### Search for the pressure at which Si2GeN4 (P2_1/m) reaches a target mean nearest-neighbour distance

This section describes a search for the pressure that brings the mean nearest-neighbour distance of Si2GeN4 (P2_1/m) to 1.7169 Å, with a tolerance of 0.0020 Å. All runs use PBEsol in VASP 6.6.1. The available settings are limited to 0, 5, 10 and 15 GPa, and no runs are possible at other values.

The search is started at 0 GPa, where 1.7487 Å is found. The next setting is 10 GPa, since the value so far is too high and pressure usually brings the atoms closer together. The run with 10 GPa returns 1.7272 Å. The last two runs are joined by a straight line, which meets the target at roughly 14.8 GPa. A run at 15 GPa, the nearest available setting, yields 1.7178 Å. With this result inside the tolerance, the search is complete after three runs.

The runs described in this section are collected below in the sequence in which they were made.

| pressure (GPa) | mean nearest-neighbour distance (Å) |
|---|---|
| 0 | 1.7487 |
| 10 | 1.7272 |
| 15 | 1.7178 |